# Finding the biaxial strain in the (010) plane at which Mg3Al2N4 (C2/c) reaches a chosen minimum direct gap

In this exercise we ask at which biaxial strain in the (010) plane the minimum direct gap of Mg3Al2N4 (C2/c) reaches 5.06 eV, within 0.01 eV. We answer the question with GLLB-SC calculations in GPAW 26.7.0. The structures entering these calculations come from an earlier relaxation with PBEsol. The set of possible settings is fixed: runs can be made at -2.25, -1.5, -0.75 and 0 %, but not at any other value.

At 0 %, where we start, the calculation gives 4.94 eV. Run one took an extreme setting and fell short. Settings on one side are all that is left. Trying −1.5 % gives 5.06 eV. The result is within the accepted tolerance, so we can stop.